I want to know at which biaxial strain in the (110) plane the density of BaTiO3 (cubic perovskite) reaches 5.97 g/cm³, within 0.01 g/cm³. I answer this with rigid-ion Morse calculations in LAMMPS. The available runs cover -0.75, 0, +0.75 and +1.5 % and nothing in between.

My first calculation is at 0 %. It gives 6.04 g/cm³. With the value too high, I used what is known from physics: stretching a crystal usually lowers its density. That pointed me to +0.75 %, and the run gave 5.97 g/cm³. This result meets the target within the tolerance, and two runs were enough.